At which biaxial strain in the plane normal to [001] does GaSb (zinc blende) have a band gap of 0.46 eV, within 0.01 eV? To be answered by r2SCAN calculations in the unnamed plane-wave code. Runs are available only at -3, -2.5, -2, -1, -0.5 and 0 %.

The first calculation, at 0 %, gives 0.41 eV.

Result of the first run is below the target. That run already sat at the limit of the range, so the search can only move one way. −0.5 % gives 0.44 eV.

A line through the last two results gives about −0.83 %. Nearest setting is −1 %, result 0.46 eV.

The result is close enough to 0.46 eV. Search ends.